At what biaxial strain in the (110) plane does the volume per atom of Rb2SnBr6 (Fm-3m) reach 36.98 Å³, within 0.04 Å³? Calculations with PBE in VASP are used to answer this. Calculations are available only at -0.5, 0, +0.5 and +1 %.

A first calculation at -0.5 % gives 36.73 Å³.

It is known that stretching a crystal usually gives it more volume. With the value so far too low, the search moves to 0 %, which yields 36.96 Å³. This run is within the tolerance, and the search concludes after two runs.